Calculations with PBEsol in FLEUR MaX-R8.1 determine at which biaxial strain in the (001) plane the band gap of TiO2 (I4_1/amd) reaches 2.182 eV, to within 0.020 eV. The crystal structures were relaxed beforehand with PBE. Only the settings -1.2, 0, +1.2 and +2.4 % can be computed.

The first run, at +1.2 %, gives 1.963 eV. One run cannot show the direction for a value below the target. A run at +2.4 % is added and gives 1.878 eV.

The linear estimate from the last two runs is about −1.9 %. The closest setting available is −1.2 %, which gives 2.188 eV. The result lies close enough to 2.182 eV, within the tolerance, and the search is complete.